The search covered 12 crystals of space group C2/m, and the aim was a minimum direct gap of 3.770 eV, within 0.100 eV. The minimum direct gap was obtained for each candidate in turn with PBEsol in the unnamed code.

Values of the formation energy, known for each candidate from earlier work, are given in the table below.

| candidate | formation energy (eV/atom) |
|---|---|
| CsAg3S2 | −0.42 |
| Tl2CuAuO2 | −0.35 |
| ZrGeO4 | −2.52 |
| LaGa2Ag3O6 | −1.52 |
| Lu2Si2O7 | −3.27 |
| Li2GaBO4 | −1.87 |
| YNbO4 | −3.15 |
| Lu2Sn2O7 | −2.47 |
| Y6AlInN8 | −1.45 |
| YSc8Ga2InN12 | −1.47 |
| In2Si2O7 | −2.32 |
| Li2GaInO4 | −1.89 |

For crystals of space group C2/m, earlier work had found that the minimum direct gap tended to be smaller when the formation energy was higher. This served as a guide in choosing candidates. The first candidate was YSc8Ga2InN12, whose minimum direct gap came out at 0.440 eV. The result fell short of the target, and a candidate with a lower formation energy was chosen, Lu2Si2O7 at −3.27 eV/atom. This gave 4.646 eV. By a linear estimate through the last two results, the target lay at a formation energy of about −2.90 eV/atom. Of those not yet calculated, YNbO4, at −3.15 eV/atom, came closest. It gave 3.890 eV. The result exceeded the target, and a candidate with a higher formation energy was chosen, ZrGeO4 at −2.52 eV/atom. This gave 3.759 eV. The crystal examined last was accordingly the one being looked for.